### Which biaxial strain in the (0001) plane brings Li2ZrN2 (P-3m1) to the wanted Young's modulus?

Our target is a Young's modulus of 264.3 GPa for Li2ZrN2 (P-3m1), within 1.0 GPa. We vary the biaxial strain in the (0001) plane and calculate each setting with PBEsol in Quantum ESPRESSO 7.5. We restrict the search to -1.6, -0.8, 0, +0.8 and +1.6 %, since the setup allows runs at these settings only.

We begin with a run at 0 %, which gives 279.2 GPa.

Since the value is too high and one point gives no direction, we make a second run at +1.6 %. It yields 264.5 GPa. This lies within the tolerance, and the search closes after two runs.